Which of 16 crystals that contain silicon has a minimum direct gap of 3.35 eV, within 0.20 eV? The minimum direct gap is calculated for one candidate at a time with LDA in GPAW. The calculations start from structures relaxed with another method, PBE.

We know the mean atomic mass of all candidates beforehand. It is given in the table.

| candidate | structure | mean atomic mass (u) |
|---|---|---|
| Zr2SiGeO8 | Cmmm | 34 |
| Mg2SiSnO6 | R3 | 29 |
| KAlSiO4 | P6_3 | 23 |
| Hf2SiGeO8 | Cmmm | 49 |
| Sc2SiGeO7 | Cm | 28 |
| Zr2SiGeO8 | R3m | 34 |
| HfSiO4 | P2 | 45 |
| SiGe2PbO8 | P3 | 42 |
| Ru4Si3Ge | R3 | 70 |
| K2CdSiSe4 | I-4 | 67 |
| WSiGeS6 | P2 | 53 |
| Sr2SiCO6 | R32 | 31 |
| Cr2MoSi6 | C222 | 41 |
| ZrSiO4 | P-3m1 | 31 |
| SiO2 | Pbcn | 20 |
| TiSiO4 | I-4 | 23 |

Among crystals that contain silicon, a higher mean atomic mass has in earlier results mostly gone together with a smaller minimum direct gap. The search draws on this tendency.

For Hf2SiGeO8, the first candidate, the calculation yields 1.36 eV. Since the value is too low, the next candidate should have a lower mean atomic mass. For Sr2SiCO6 (31 u), the result is 3.27 eV. The tolerance is satisfied. The search ends with this crystal.